The aim is to find the biaxial strain in the (001) plane at which the density of Ga4SbAsP2 (Cm) equals 5.006 g/cm³ to within 0.020 g/cm³. Calculations were performed with PBEsol in VASP. Within this data set, the setting takes the values -2.4, -1.2, 0, +1.2 and +2.4 % only.

Starting at 0 %, the calculation gives 4.921 g/cm³. Because stretching a crystal usually lowers its density and the present value is too low, setting -1.2 % was taken next. It gave 4.998 g/cm³. The deviation from the target of 5.006 g/cm³ is within the tolerance, and the search ends after two runs.